We looked for the thickness of a film with (001) faces at which the density of states near the Fermi level of TiSi2 (Cmcm) comes to 0.512 states/eV per atom, give or take 0.010 states/eV per atom. All runs were done with PBE in FLEUR. These calculations start from structures that were relaxed with PBEsol beforehand. Runs exist for 5.3, 7.1, 8.9 and 10.7 Å and for no other settings.

We start at 10.7 Å, which gives 0.318 states/eV per atom.

At the end of the range, the first run gave a value that is too low. That leaves settings on one side only. Next is 8.9 Å, which gives 0.346 states/eV per atom.

The last step went the right way but not far enough, so the next run goes further, to 7.1 Å. It gives 0.455 states/eV per atom.

The direction was right, the distance not yet. The next run, at 5.3 Å, gives 0.512 states/eV per atom.

This lands within the tolerance around the target of 0.512 states/eV per atom, so no further runs are needed.